### Finding a crystal with a chosen density among crystals that contain titanium

The task is to find, among 8 crystals that contain titanium, a crystal with a density of 4.9 g/cm³ give or take 0.1 g/cm³. We work through the candidates one by one, using PBEsol+U in ABINIT.

The mean atomic mass of the candidates is already available and is listed here.

| candidate | structure | mean atomic mass (u) |
|---|---|---|
| BaSrTi2O6 | Fm-3m | 41.7 |
| TiO2 | rutile | 26.6 |
| TiO2 | P4_2/nmc | 26.6 |
| ZrTiO4 | I4_1md | 33.8 |
| PbTiO3 | cubic perovskite | 60.6 |
| TiSnO4 | Cmmm | 38.4 |
| BaTiO3 | cubic perovskite | 46.6 |
| SrTiO3 | I4/mcm | 36.7 |

Earlier results show that, for crystals that contain titanium, the density is mostly higher where the mean atomic mass is higher. This is the rule we use to pick candidates. The search opens with TiO2 (rutile), whose calculated density is 4.2 g/cm³. That is too low, so next we take a crystal with a higher mean atomic mass: ZrTiO4, whose mean atomic mass is 33.8 u. It gives 4.8 g/cm³. So this crystal is the one we were searching for, and we can stop here.